Which share of In replaced by Al brings the film height of In2TeSe (single layer) to 5.36 Å? We accept results within 0.02 Å. Each run is done with GPAW 26.7.0 at the PBEsol level. Only the settings 0, 33.3, 66.7, 83.3 and 100 % are available for runs.

The search begins at 100 %, with a result of 5.27 Å. Run one sat at the edge of the available settings. The value it gave was too low. So the search can only move one way from here. Next up is 66.7 %, which gives 5.37 Å. The result falls within the tolerance. The search is done, with two runs in total.